The maximum zone-centre phonon frequency without LO shift of 13 crystals of space group P4/mmm is not yet known. One with 593.2 cm⁻¹, within 20.0 cm⁻¹, is wanted. They are calculated one at a time with PET-MAD-S 1.6 in UPET 0.3.1.

The mean nearest-neighbour distance of each candidate is known from earlier calculations. The table lists it.

```
candidate   mean nearest-neighbour distance (Å)
CuAu                                      2.697
Cs2AgAsBr6                                2.887
CuPbPF                                    2.278
K2TaBiO6                                  2.182
GeSnS2                                    2.819
Cs5ICl4                                   3.529
Zn2CoAg                                   2.539
Hf3TaC4                                   2.273
Li4BN2Cl                                  1.880
ScP2S4Cl                                  2.385
Cs2YAgCl6                                 2.805
TaO2F                                     1.955
ZrHf3C4                                   2.318
```

Earlier results on crystals of space group P4/mmm give a trend. Where the mean nearest-neighbour distance is larger, the maximum zone-centre phonon frequency without LO shift is mostly lower. The choice of candidate follows it.

The first candidate is Cs5ICl4. Its maximum zone-centre phonon frequency without LO shift comes out at 154.2 cm⁻¹.

The value is too low. So the next pick is Cs2AgAsBr6, whose mean nearest-neighbour distance is smaller, at 2.887 Å. It gives 168.2 cm⁻¹.

That is too low. The next candidate has a smaller mean nearest-neighbour distance. It is ScP2S4Cl, at 2.385 Å, and it gives 326.7 cm⁻¹.

The result lies below the target. Next is K2TaBiO6, with a smaller mean nearest-neighbour distance of 2.182 Å. It gives 761.8 cm⁻¹.

By a straight line through the last two results, the target lies near a mean nearest-neighbour distance of 2.261 Å. Hf3TaC4 comes closest among the rest (2.273 Å) and gives 628.0 cm⁻¹.

Since this exceeds the target, the search moves to a larger mean nearest-neighbour distance. ZrHf3C4 has 2.318 Å and gives 601.9 cm⁻¹.

Its value meets the target of 593.2 cm⁻¹. This is the crystal that was looked for.